Selecting among crystals of space group R-3m that contain sulfur by Debye temperature

The aim is to find which of 10 crystals of space group R-3m that contain sulfur has a Debye temperature of 225.94 K, to within 6.00 K. The Debye temperature is calculated with MACE-MPA-0 in MACE, one candidate at a time.

Known values of mean atomic mass for the candidates are as follows.

```
candidate   mean atomic mass (u)
Pb2SeS                    131.36
Sn2SeS                     87.11
ZrSn3S8                    58.65
Sc2AsS                     49.22
CeTiS2                     63.03
NbSn3S8                    58.79
ScIn3Fe2S8                 54.11
Ge2SeS                     64.07
Cs4SeS                    107.11
InAuS2                     93.98
```

Among crystals of space group R-3m that contain sulfur, a higher mean atomic mass has mostly gone with a lower Debye temperature in earlier results, and the choice of candidates is guided by this.

Beginning with CeTiS2, the result is 341.94 K. Too high, so the search moves to a higher mean atomic mass. InAuS2, at 93.98 u, yields 187.96 K. The last two results, taken on a straight line, point to a mean atomic mass of about 86.35 u. Of those still untried, Sn2SeS (87.11 u) lies closest, and it gives 212.53 K. The value is too low. A crystal with a lower mean atomic mass is taken next, Ge2SeS (64.07 u), and gives 306.33 K. Summary of the unsuccessful search: according to the rule used and the results to date, the required mean atomic mass lies between 64.07 u and 87.11 u. No candidate left untried falls in that range. Closest value: 212.53 K, obtained for Sn2SeS.